# The shear strain between [110] and [001] required for a chosen band gap in GaN (zinc blende)

In this exercise, the shear strain between [110] and [001] is varied until the band gap of GaN (zinc blende) equals 1.72 eV within 0.01 eV. The values are calculated with PBEsol using Elk 10.4.9. Before these calculations, the structures were relaxed with a different method, r2SCAN. The admissible settings for a run are 0, +1.5, +3 and +4.5 %. No other values can be treated.

The calculation at +4.5 %, our starting point, gives 1.53 eV.

The first run was placed at one end of the range of settings, and its result came out too low. Only settings on one side are left to try, so the search moves to +3 %, which gives 1.60 eV.

From a linear estimate based on the last two runs, the target should be reached at about +0.4 %. The run at 0 %, the nearest possible setting, gives 1.72 eV.

This agrees with the target within the tolerance, and the search concludes.